Picking a crystal by its formation energy from crystals of space group C2/c

The goal is a formation energy of -2.9878 eV/atom, to within 0.1000 eV/atom, among 10 crystals of space group C2/c. Candidates are calculated one after another with PBEsol in VASP. For all candidates, the mean atomic mass is known in advance:

```
candidate  mean atomic mass (u)
LiTaGeO5                     43
TaAlO4                       45
SnPb2TeS2                   121
GdNbS4                       63
NaScSi2O6                    22
ZrHf3O8                      63
Ce3ZrO8                      53
BeCd2                        78
GeSn3                       107
TaNb3N4                      64
```

Among crystals of space group C2/c, a higher mean atomic mass has mostly gone with a higher formation energy in earlier results, and the search uses this.

We start with GeSn3 and obtain 0.0483 eV/atom.

Above the target. Next is LiTaGeO5, whose mean atomic mass is lower at 43 u, with a result of -2.3981 eV/atom.

A straight line through the last two results gives a target mean atomic mass of about 28 u. NaScSi2O6, at 22 u, is the closest one left and yields -2.9994 eV/atom.

This crystal matches the target value -2.9878 eV/atom, so the search stops after three runs.